The aim was to find the pressure at which the lattice parameter c of ZrTaSiGe (Pmmm) reached 7.515 Å, within 0.008 Å. This was determined by calculations with PET-MAD-S 1.6 in UPET. Calculations could be carried out only at 0, 4, 8 and 12 GPa.

The first run, at 0 GPa, gave 7.634 Å. The value so far was too high. Since pressure usually shortens the lattice parameters, the next run used 4 GPa, which gave 7.580 Å. From the last two runs, a linear estimate placed the target at roughly 8.8 GPa. The nearest setting available was 8 GPa, which gave 7.537 Å. The result had moved toward the target without reaching it, so 12 GPa, further in the same direction, was tried next and gave 7.497 Å. 8 GPa and 12 GPa were neighbouring settings, and the target of 7.515 Å lay between their results, but neither result was within the tolerance. The closer one came from 12 GPa, with 7.497 Å. A straight line between the two results reached 7.515 Å at about 10.2 GPa.